**Matching a target band gap within crystals that contain silicon**

Among 9 crystals that contain silicon, I look for one whose band gap is 5.55 eV within 0.20 eV. Each candidate gets its own PBEsol+D3(BJ) calculation in GPAW 26.7.0. I took the structures from an earlier relaxation with PBE.

The table below lists the mean atomic mass of each candidate, which is already known.

```json
[
  {"candidate": "CaLi2Si", "structure": "P4/mmm", "mean atomic mass (u)": 20.51},
  {"candidate": "ZnAg2SiSe4", "structure": "I-4", "mean atomic mass (u)": 78.14},
  {"candidate": "Mg2SiSnO6", "structure": "Cm", "mean atomic mass (u)": 29.14},
  {"candidate": "SiSn2Pb", "structure": "Pmm2", "mean atomic mass (u)": 118.18},
  {"candidate": "Si2GeC", "structure": "P3m1", "mean atomic mass (u)": 35.20},
  {"candidate": "SiGeO4", "structure": "C222_1", "mean atomic mass (u)": 27.45},
  {"candidate": "SiO2", "structure": "P4_12_12", "mean atomic mass (u)": 20.03},
  {"candidate": "Si2GeN4", "structure": "Cc", "mean atomic mass (u)": 26.40},
  {"candidate": "Si4GeSnAs8", "structure": "Pm", "mean atomic mass (u)": 64.50}
]
```

In earlier results for crystals that contain silicon, the band gap mostly went down when the mean atomic mass went up. This guides the search. First I calculate Si2GeN4 and get 3.16 eV. That is too low, so I take a crystal with a lower mean atomic mass next: SiO2, whose mean atomic mass is 20.03 u. It gives 5.51 eV. This crystal meets the target, and I end the search.